Using PBE+D3 in GPAW, the band gap of GaAs (zinc blende) is calculated at several values of the shear strain between [110] and [001] until it comes to 0.18 eV, within 0.01 eV. The available settings are 0, +1.5, +3 and +4.5 %. Runs at other values are not possible.

We start at 0 % and obtain 0.29 eV. First run: extreme setting, value too high. Only the settings on one side remain, so +3 % comes next. Result: 0.18 eV. With this, the target 0.18 eV is met within the tolerance. The search is complete.